### Screening films with (11-20) faces for a target electron affinity

We have 9 films with (11-20) faces and want the one whose electron affinity is 3.574 eV, give or take 0.050 eV. Each candidate is calculated separately with PBEsol in GPAW.

Here are the band gaps of the candidates, taken from calculations done before:

| candidate | crystal structure | film | band gap (eV) |
|---|---|---|---|
| SiGe2Pb(11-20) | P3m1 | 8.3 Å | 0.230 |
| Al3SbAs2(11-20) | P3m1 | 4.1 Å | 1.694 |
| InAgSeS(11-20) | R3m | 3.8 Å | 2.535 |
| In2BAs3(11-20) | P3m1 | 4.0 Å | 1.421 |
| BaSrZnAs2(11-20) | P3m1 | 6.6 Å | 0.944 |
| AlCuTe2(11-20) | R-3m | 4.0 Å | 1.786 |
| GeSn3C2(11-20) | P3m1 | 3.8 Å | 0.626 |
| Tl3AsSe3(11-20) | R3m | 14.7 Å | 0.809 |
| KTlBr2(11-20) | P-3m1 | 6.8 Å | 2.852 |

What helps in picking candidates is that, for films with (11-20) faces, earlier results mostly pair a larger band gap with a smaller electron affinity.

1. First up is GeSn3C2(11-20), with an electron affinity of 4.196 eV.
2. The result is above the target, so I moved to a crystal with a larger band gap, namely Al3SbAs2(11-20) (1.694 eV). That gives 3.789 eV.
3. A straight line through the last two results puts the target at a band gap of about 2.258 eV. Of the remaining candidates, InAgSeS(11-20) comes nearest (2.535 eV), and it gives 3.576 eV.

So this crystal is the one, found after three runs.